The question addressed here is at which biaxial strain in the (001) plane the density of SrTi2PbO6 (I-42m) comes to 6.384 g/cm³ within 0.020 g/cm³. Calculations with PBEsol in VASP 6.6.1 provide the answer. Runs can be carried out at 0, +1.5, +3 and +4.5 %, and at no other setting.

A first calculation at 0 % yields 6.770 g/cm³.

The value obtained so far is too high. Since stretching a crystal usually lowers its density, the next run uses +1.5 %, which gives 6.645 g/cm³.

The last two runs, joined by a straight line, point to roughly +4.6 %. At +4.5 %, the closest setting that can be used, the result is 6.380 g/cm³.

This value lies within the tolerance of the target, so the search stops here.